We searched for the strain along [100] under uniaxial stress at which WMo3S8 (Imm2) had a density of 5.724 g/cm³, allowing a deviation of 0.005 g/cm³. All runs used PET-OMat-S+D3(BJ) in UPET. We could only run calculations at -1.5, -0.75, 0, +0.75 and +1.5 %, so we limited the search to these settings.

The first run, at 0 %, gave 5.749 g/cm³. We were too high at this stage. Since stretching a crystal usually lowers its density, we moved to +0.75 %, on the side that should correct this. That run gave 5.723 g/cm³. That was close enough, and the search ended here. If we interpolated between our runs, exactly 5.724 g/cm³ would come at about +0.721 %.